A crystal with a set band gap among crystals that contain selenium

Which of 12 crystals that contain selenium has a band gap of 1.301 eV, within 0.080 eV? Band gap is calculated one candidate at a time with PBE+D3 in Quantum ESPRESSO.

Each candidate already has a calculated volume per atom, listed below.

```
candidate     structure  volume per atom (Å³)
SrSe          rock salt                 30.41
SnSe2         CdI2 type                 26.57
GaInSe2             R3m                 27.30
Sb2TeSe2            R3m                 28.76
Li2Se      antifluorite                 16.96
BiPSe4             Cmcm                 29.58
Cd2TeSe             R3m                 31.70
Al4Se3S            P3m1                 24.35
Zn4SeS3           P-43m                 20.22
Al4Te2SeS          P3m1                 27.39
Cd4SeS3           P-43m                 26.02
In4Se3S            P3m1                 28.98
```

In earlier results for crystals that contain selenium, the band gap is mostly smaller when the volume per atom is larger. This is used to pick candidates.

Beginning with In4Se3S, the result is 0.330 eV. That is too low, so the next candidate has a smaller volume per atom: Al4Se3S, with 24.35 Å³. It gives 1.306 eV. That meets the target. The search ends with this crystal after two runs.